AlFe2Mo (I4/mmm): steering its mean nearest-neighbour distance with the biaxial strain in the (001) plane

At which biaxial strain in the (001) plane does the mean nearest-neighbour distance of AlFe2Mo (I4/mmm) reach 2.5367 Å, to within 0.0010 Å? Calculations with PBEsol in VASP 6.6.1 answer the question. The available runs cover 0, +0.75, +1.5 and +2.25 % and nothing in between.

The first run, at 0 %, gives 2.5110 Å. It is known that stretching a crystal usually moves its atoms apart. With the current value too low, the search moves to +0.75 % and obtains 2.5192 Å. Treating the change between the last two runs as linear, we expect the target near +2.35 %. The run at +2.25 %, the nearest available, gives 2.5371 Å. The value meets the target of 2.5367 Å within the tolerance. The search is complete after three runs.